The task is to find, among 14 crystals of space group C222 that contain arsenic, one whose volume per atom equals 22.23 Å³ to within 0.20 Å³. Candidates are calculated one after another with PET-OMat-S, using UPET. The table below gives the known mean atomic mass of every candidate.

```
candidate     mean atomic mass (u)
Al2SbAs                       62.7
Al4GaInAs6                    61.8
Al3As2P                       43.6
In6AsP5                       76.6
GaAlAs2                       61.6
Na2Zn3GeAs4                   61.4
AlGaIn4As2P4                  69.1
Ga6AsP5                       54.0
AlGa5As6                      68.8
In2SbAs                      106.6
CdHg3As8                     109.5
Al6BiSbAs4                    66.0
Ta3Si4As2                     89.4
Cd3HgAs8                      94.8
```

The choice of candidates is guided by a trend seen in earlier results for crystals of space group C222 that contain arsenic, in which a higher mean atomic mass is mostly accompanied by a larger volume per atom. The first candidate is AlGa5As6, whose volume per atom comes out as 23.77 Å³. Too high, then. Moving to a lower mean atomic mass leads to Na2Zn3GeAs4 (61.4 u), for which the calculation returns 22.35 Å³. This crystal is therefore the one sought, and the search ends here.